The search concerns 11 films that contain tellurium, and the goal is an ionisation energy of 5.567 eV, within 0.050 eV. With PBE in GPAW, the candidates are calculated one at a time. For every candidate the band gap is already known from earlier calculations. The table below collects these values.

| candidate | crystal structure | film | band gap (eV) |
|---|---|---|---|
| Pb3TeSe2(100) | Immm | 12.8 Å | 1.0 |
| AgSbTe2(11-20) | R-3m | 4.4 Å | 0.8 |
| Ca4TeCI2(010) | C2/m | 10.4 Å | 0.5 |
| Zn2Cd3TeSe4(010) | Cm | 8.6 Å | 1.5 |
| MnCdTe2(11-20) | P-3m1 | 4.2 Å | 0.4 |
| Ge3TeSeS(010) | Cm | 10.0 Å | 0.7 |
| GeSnTeSe(11-20) | R3m | 6.4 Å | 0.5 |
| SnTe(110) | rock salt | 9.0 Å | 0.6 |
| MgTe(110) | zinc blende | 4.6 Å | 2.9 |
| Sb4Te3Se3(010) | C2/m | 6.2 Å | 0.2 |
| PbTe(001) | rock salt | 13.1 Å | 1.1 |

For films that contain tellurium, earlier results link a larger band gap to a higher ionisation energy in most cases. The choice of the next candidate follows this rule.

A first calculation, for AgSbTe2(11-20), yields an ionisation energy of 4.362 eV. This is too low, so a crystal with a larger band gap comes next: Zn2Cd3TeSe4(010), with 1.5 eV. It gives 5.632 eV. This is too high, so a crystal with a smaller band gap comes next: PbTe(001), with 1.1 eV. It gives 4.639 eV. No further candidate remains whose band gap lies between 1.1 eV and 1.5 eV, the range in which the results so far and the rule of the search locate a crystal with 5.567 eV. The best approach to it was made by Zn2Cd3TeSe4(010), at 5.632 eV, and the search is concluded.